**The band gap on the k-point mesh of crystals that contain calcium and the search for a prescribed value**

One of 12 crystals that contain calcium with a band gap on the k-point mesh of 1.70 eV, within a tolerance of 0.10 eV, is sought. The candidates are calculated in turn with PBE+U, using VASP. Zero stands for any gap under 0.1 eV. From earlier calculations, the formation energy is known for each of the candidates. The table below gives these values.

| candidate | structure | formation energy (eV/atom) |
|---|---|---|
| Ca2FeSi2O7 | P-42_1m | -3.101 |
| CaCrCuF6 | P-31c | -3.006 |
| Ca2FeMoO6 | P2_1/c | -2.601 |
| CaVNiO4 | Pmmn | -2.408 |
| Ca2CrIrO6 | P-1 | -2.405 |
| CaV2Si2O8 | P-3c1 | -2.977 |
| Ca7MnIr2O12 | R32 | -2.628 |
| CaVF5 | C2/c | -3.689 |
| Sr2Ca2Cr3O10 | I4/mmm | -2.680 |
| Ca2CrCoO5 | Cc | -2.531 |
| CaMnF5 | C2/c | -3.434 |
| CaNbFeO5 | Cc | -2.756 |

The choice is guided by a trend seen in earlier results for crystals that contain calcium: among them, a higher formation energy mostly goes with a smaller band gap on the k-point mesh. The search begins with Ca2CrIrO6, and its band gap on the k-point mesh is found to be 0.00 eV. Since the value falls short of the target, a candidate with a lower formation energy is chosen, namely Ca2FeSi2O7 (-3.101 eV/atom). The calculation yields 2.77 eV. A linear estimate from the last two results puts the target at a formation energy of about -2.832 eV/atom. The closest remaining candidate is CaNbFeO5 (-2.756 eV/atom), for which 2.72 eV is obtained. This result is too high, so a crystal with a higher formation energy is taken next: CaVNiO4, with a formation energy of -2.408 eV/atom. It gives 1.73 eV. This crystal is therefore the one that was sought, and the search ends.